Aim: find the share of As replaced by P at which Al3Ga2InAs6 (Cm) has a mean nearest-neighbour distance of 2.4651 Å, within 0.0050 Å. The runs use PET-OMat-S in UPET. The set-up allows 0, 16.7, 66.7, 83.3 and 100 % only, so any answer has to come from one of these.

Starting at 0 %, the result is 2.4948 Å. As the opening run used the end-most setting and the result was too high, the search can only go one way from here. 66.7 % gave 2.4146 Å.

On a straight line through the last two results, the target would lie at about 25 %. The nearest setting to hand is 16.7 %. It gives 2.4657 Å. That is within the tolerance of the target, so the search stops here after three runs.